We look for a crystal among 9 crystals of space group Amm2 that contain sulfur with a density of 4.23 g/cm³, to within 0.10 g/cm³. Each run covers one candidate, with PBEsol in VASP 6.6.1. For guidance, the table gives the mean atomic mass of every candidate, already known.

| candidate | mean atomic mass (u) |
|---|---|
| MgZnCd2S4 | 55.3 |
| ZnCd3TeSe2S | 90.0 |
| Cs2Y2Hg2SeS5 | 90.3 |
| Cu5PS4Cl2 | 45.7 |
| Cs5KS6 | 74.7 |
| CdAu2GeS4 | 88.4 |
| Cd3PbS4 | 84.1 |
| Zn2Pb4TeSe4S | 119.6 |
| TaSbS5 | 66.1 |

Among crystals of space group Amm2 that contain sulfur, a higher mean atomic mass has mostly gone with a higher density in earlier results, and the choice follows this.

Run 1, MgZnCd2S4: 3.84 g/cm³.

Too low. We move to a higher mean atomic mass and take TaSbS5 (66.1 u), which gives 4.16 g/cm³.

That matches the target of 4.23 g/cm³, so this crystal is the one sought. The search ends after two runs.